This part of the data set looks for a crystal among 9 crystals that contain bismuth whose effective hole mass is 0.6 mₑ, to within 0.1 mₑ. Candidates are calculated one after the other with PBEsol in VASP 6.6.1.

The following table lists the candidates together with their minimum direct gap, which earlier calculations had already provided.

| candidate | structure | minimum direct gap (eV) |
|---|---|---|
| CsNb2BiO7 | P4/mmm | 1.983 |
| GaBiO3 | Imma | 1.795 |
| Li4TaV2BiO12 | R3 | 1.527 |
| LaBiO3 | P-3m1 | 2.534 |
| BiSbO4 | C2/c | 2.759 |
| Cs2LiBiBr6 | Fm-3m | 3.240 |
| Cs3Bi | Fm-3m | 0.820 |
| Al4BiSb3 | Cm | 0.723 |
| BaYbMg4Bi4 | C2/m | 0.345 |

Among crystals that contain bismuth, earlier results indicate that a larger minimum direct gap mostly goes with a larger effective hole mass, so the search was steered by the minimum direct gap of each candidate.

For GaBiO3, the first crystal tried, the result is 1.2 mₑ. That result is too high, so the next candidate is a crystal with a smaller minimum direct gap: Cs3Bi, whose minimum direct gap is 0.820 eV. It gives 0.6 mₑ. That result matches the target of 0.6 mₑ, so this crystal is the one that was sought.